### Screening films with (001) faces by minimum direct gap

The target is a minimum direct gap of 3.0 eV, with a tolerance of 0.1 eV, among 14 films with (001) faces. Each candidate is calculated separately with LDA in VASP 6.6.1.

For each candidate, the mean nearest-neighbour distance from earlier calculations is as follows.

| candidate | crystal structure | film | mean nearest-neighbour distance (Å) |
|---|---|---|---|
| RuP4(001) | P-1 | 11.6 Å | 2.21 |
| MgSiO3(001) | Pnma | 4.7 Å | 1.76 |
| BaSnPbO4(001) | – | 13 Å, Pb at the surface | 2.21 |
| ScTaO4(001) | P2/c | 7.6 Å | 1.91 |
| MgTi2O5(001) | Cmcm | 4.9 Å | 1.80 |
| ZnSnO3(001) | C2/m | 11.6 Å | 1.93 |
| LiBeAs(001) | P4/nmm | 12.1 Å | 2.41 |
| Mg4ZnO5(001) | Immm | 22.1 Å | 2.05 |
| Ta2O5(001) | C2/m | 3.4 Å | 1.94 |
| Mg2SO(001) | – | 8 Å, S at the surface | 2.12 |
| PbS(001) | – | 15 Å, Pb at the surface | 2.80 |
| MgF2(001) | rutile | 6.0 Å | 1.88 |
| InAuCl2(001) | – | 9 Å, Au at the surface | 2.42 |
| Ba2SnO4(001) | – | 13 Å, Ba at the surface | 2.24 |

In earlier results for films with (001) faces, the mean nearest-neighbour distance and the minimum direct gap mostly move in opposite directions. A larger mean nearest-neighbour distance therefore points to a smaller minimum direct gap, and that guides the choice.

For InAuCl2(001), the first candidate, the result is 2.8 eV.

To bring the value up, the next candidate has a smaller mean nearest-neighbour distance: Ba2SnO4(001) (2.24 Å). The result is 2.7 eV.

Against the rule of thumb, Ba2SnO4(001) took the value further from the target. Clearly the mean nearest-neighbour distance does not decide everything, and the search continues. Since the value falls short, a candidate with a smaller mean nearest-neighbour distance comes next. That is RuP4(001) (2.21 Å), which gives 0.2 eV.

RuP4(001) broke the rule of thumb and moved the result away from the target, so more than the mean nearest-neighbour distance is involved. The search continues. Since the value falls short, a candidate with a smaller mean nearest-neighbour distance comes next. That is MgTi2O5(001) (1.80 Å), which gives 3.0 eV.

MgTi2O5(001) meets the target of 3.0 eV with 3.0 eV, after four runs.